## Finding the strain along [111] under uniaxial stress that gives CdTe (zinc blende) a chosen mean nearest-neighbour distance

This section searches for the strain along [111] under uniaxial stress that brings the mean nearest-neighbour distance of CdTe (zinc blende) to 2.8200 Å, to within 0.0004 Å, using WC calculations in Quantum ESPRESSO. For this question the available settings are -1, -0.5, 0, +0.5 and +1 %. No other values can be computed.

The search starts at 0 %, with a result of 2.8177 Å.

It is known that stretching a crystal usually moves its atoms apart. As the value obtained so far is too low, the search moves to +1 %, and the result there is 2.8199 Å.

This meets the target of 2.8200 Å within the tolerance, and no further runs are needed.